Among 11 crystals that contain iron, a crystal is sought whose formation energy is -0.3309 eV/atom ± 0.0700 eV/atom. Candidates are calculated one by one with LDA in CP2K 2026.2.

For each candidate, the mean nearest-neighbour distance is available from earlier calculations. The values are these:

```
candidate,mean nearest-neighbour distance (Å)
ScFeBiSbO6 (R3),2.02
Fe3NiAs4 (Pm),2.28
Fe2TeSe (P4mm),2.42
Sc6FeTe2 (P-62m),2.76
FeS2 (Pa-3),2.18
FeTe2 (P6_3/mmc),2.59
Fe3NiP4 (Pm),2.18
TiFeO3 (R3c),1.91
FeSi (P6/mmm),2.34
FeTe2 (Pnnm),2.52
InFeH2Se4 (Pm),2.06
```

In earlier results for crystals that contain iron, the formation energy mostly rises with the mean nearest-neighbour distance: a larger mean nearest-neighbour distance goes with a higher formation energy. The candidates are chosen accordingly.

TiFeO3 is calculated first. Its formation energy is -2.5240 eV/atom.

Since the value lies below the target, FeTe2 (P6_3/mmc) is chosen for its larger mean nearest-neighbour distance of 2.59 Å. It yields 0.0207 eV/atom.

A linear estimate gives about 2.50 Å for the mean nearest-neighbour distance required. Among the candidates not yet calculated, FeTe2 (Pnnm) is closest at 2.52 Å. Its result is -0.1566 eV/atom.

From a straight line through the two latest results, the mean nearest-neighbour distance sought is about 2.45 Å, so Fe2TeSe, whose mean nearest-neighbour distance of 2.42 Å is nearest among those remaining, is calculated next. It gives -0.0947 eV/atom.

The result for Fe2TeSe does not follow the rule of thumb and moves away from the target. The mean nearest-neighbour distance alone does not govern the outcome. The search continues. Since the value lies above the target, FeSi is chosen for its smaller mean nearest-neighbour distance of 2.34 Å. It yields -0.3522 eV/atom.

This is the crystal sought. The search is complete after five runs.